This section searches 11 crystals that contain cobalt for a formation energy of -0.430 eV/atom, with a tolerance of 0.020 eV/atom. We compute the formation energy of one candidate after another with r2SCAN in GPAW 26.7.0.

Before any calculation, we have the mean atomic mass of every candidate, as follows.

```
candidate	mean atomic mass (u)
Co7Pt (Fm-3m)	75.95
TiAl6Co (P-6m2)	33.59
CoNi6PtSi8 (Pm)	51.93
Al4CoPtRu2 (P4/mmm)	70.51
Co5Ir3Mo8 (Fmm2)	102.43
MgCo6Sn6 (P6/mmm)	83.86
Co2NiRhRu (Cm)	76.11
VCo (CsCl type)	54.94
MnCo (CsCl type)	56.94
Co4CuIrWMo (Pm)	96.41
CoNi2B3 (Amm2)	34.79
```

Within crystals that contain cobalt, a crystal with a higher mean atomic mass mostly also has a higher formation energy, according to earlier results. The choice of the next candidate rests on this.

The first candidate is Co7Pt, and its formation energy comes out as -0.033 eV/atom.

This result is too high, so we turn to a crystal with a lower mean atomic mass: CoNi6PtSi8, whose mean atomic mass is 51.93 u. It gives -0.488 eV/atom.

From a linear estimate through the last two points, the target requires a mean atomic mass near 54.99 u. The nearest remaining candidate is VCo, at 54.94 u, which gives -0.167 eV/atom.

This search does not reach its target of -0.430 eV/atom. After three runs, the results and the guiding rule confine the mean atomic mass of the wanted crystal to values between 51.93 u and 54.94 u, a range that no untried candidate occupies. The value nearest to it is -0.488 eV/atom, obtained for CoNi6PtSi8.